Using Quantum ESPRESSO with PBE, we change the thickness of a hydrogen-capped film with (11-20) faces for SiGe (wurtzite) until its band gap lies within 0.05 eV of 1.14 eV. You can run the calculation at 5.9, 7.9, 9.9 and 11.9 Å, but at no other setting.

The run at 9.9 Å comes first and returns 1.37 eV.

The result is above the target, and the direction to move is not yet known. A run at 11.9 Å gives 1.16 eV.

The result is close enough to 1.14 eV, and the search ends here.